The volume per atom of Bi2Te3 (R-3m) should reach 35.652 Å³, within 0.030 Å³. The strain along [11-20] under uniaxial stress needed for this is found from rev-vdW-DF2 calculations in CP2K 2026.2. Calculations are available only at the following settings: -3, -1.5, 0, +1.5 and +3 %.

The first run, at 0 %, gives 36.028 Å³.

It is known that stretching a crystal usually gives it more volume. As the value is too high, the search moves to −3 % and obtains 35.658 Å³.

The value falls inside the tolerance around the target, 35.652 Å³, and the search ends.